# Crystals of three elements: picking a crystal with the desired effective hole mass

There are 8 crystals of three elements to choose from, and the goal is an effective hole mass of 3.2 mₑ within 0.1 mₑ. Candidates are calculated in turn with mBJ in VASP 6.6.1. All geometries come from an earlier relaxation with r2SCAN.

For each candidate, the band gap from earlier calculations is as follows.

| candidate | band gap (eV) |
|---|---|
| Cd5TeSe4 (I-4m2) | 1.66 |
| In2TeSe (Fmmm) | 0.33 |
| LaScO3 (cubic perovskite) | 2.92 |
| Sc5InN6 (Cm) | 2.11 |
| Na2Zn2O3 (P2_1/c) | 3.21 |
| In2SeS (Pmn2_1) | 1.88 |
| MgTiO3 (C2/m) | 4.40 |
| ScNiP (half-Heusler) | 0.63 |

The choice follows a trend seen in earlier results for crystals of three elements: those with a larger band gap mostly have a larger effective hole mass as well.

The search begins with Sc5InN6, which gives 0.6 mₑ. To bring the value up, the next candidate has a larger band gap: MgTiO3 (4.40 eV). The result is 3.2 mₑ. That matches the target within the tolerance, so the search stops with this crystal.